The search covers 12 crystals with the rock-salt structure. For each candidate, SIESTA calculates the density with optB88-vdW. The target is 8.0 g/cm³, with a tolerance of 0.2 g/cm³.

The mean atomic mass of every candidate is already known and is listed below.

| candidate | mean atomic mass (u) |
|---|---|
| NbC | 52.46 |
| BN | 12.41 |
| LiCl | 21.20 |
| KCl | 37.27 |
| PbO | 111.60 |
| ZrC | 51.62 |
| CaSe | 59.52 |
| BaTe | 132.47 |
| CdO | 64.20 |
| KS | 35.58 |
| YS | 60.48 |
| CaO | 28.04 |

The choice of candidates is guided by earlier results for crystals with the rock-salt structure. In these, the density is mostly higher when the mean atomic mass is higher.

The search starts with KCl. The result is 2.0 g/cm³. Since the value is too low, the next crystal needs a higher mean atomic mass. PbO has a mean atomic mass of 111.60 u. Its calculated value is 10.1 g/cm³. This result is too high. The next candidate therefore has a lower mean atomic mass. It is CdO, with a mean atomic mass of 64.20 u. Its result is 7.9 g/cm³. The target of 8.0 g/cm³ is met by this crystal. The search stops after three runs.